### Finding the pressure at which Si (diamond) has a desired volume per atom

To establish the pressure at which the volume per atom of Si (diamond) equaled 18.684 Å³ to within 0.070 Å³, a series of spline MEAM calculations was run in LAMMPS. Only the settings 0, 1.5, 3, 4.5 and 6 GPa were available for the calculations.

We started at 1.5 GPa and obtained 19.710 Å³. The result was too high, so the next setting was taken on the side indicated by the relation that pressure lowers the volume per atom. 3 GPa was then calculated, giving 19.383 Å³.

A straight line through the last two runs reached the target at about 6.2 GPa. The nearest available setting, 6 GPa, gave 18.675 Å³. This value fell within the tolerance, so the search was concluded after three runs.